**Identification of a crystal with a specified Young's modulus among crystals that contain scandium**

Among 10 crystals that contain scandium, a crystal with a Young's modulus of 142.61 GPa ± 9.00 GPa is sought. Candidates are calculated one after another using UPET 0.3.1 at the PET-OMat-S level.

The following values of formation energy were taken from earlier calculations on the candidates.

```json
[
  {"candidate": "Sc2NbVAl4Sb4", "structure": "C222", "formation energy (eV/atom)": -0.214},
  {"candidate": "ScAlGaN3", "structure": "I4mm", "formation energy (eV/atom)": -1.007},
  {"candidate": "Sc2Pd3Ru3C2", "structure": "P-4m2", "formation energy (eV/atom)": -0.272},
  {"candidate": "Sc2AlN3", "structure": "Immm", "formation energy (eV/atom)": -1.640},
  {"candidate": "Sc4InN5", "structure": "R-3m", "formation energy (eV/atom)": -1.508},
  {"candidate": "ScAlCdAg", "structure": "F-43m", "formation energy (eV/atom)": -0.219},
  {"candidate": "ScVInC", "structure": "P-6m2", "formation energy (eV/atom)": -0.456},
  {"candidate": "YSc2In2N5", "structure": "I4mm", "formation energy (eV/atom)": -0.981},
  {"candidate": "Li2ScTaRh4", "structure": "R-3m", "formation energy (eV/atom)": -0.587},
  {"candidate": "ScAlIn2N4", "structure": "P2/m", "formation energy (eV/atom)": -0.555}
]
```

Among crystals that contain scandium, a higher formation energy has mostly been found together with a lower Young's modulus in earlier results, and the search is guided accordingly.

The search begins with ScAlCdAg, giving 65.17 GPa. Being below the target, the result points to a lower formation energy. For Li2ScTaRh4 (formation energy −0.587 eV/atom), the calculation gave 138.96 GPa. The search concludes with Li2ScTaRh4, for which 138.96 GPa is obtained, within tolerance of the target.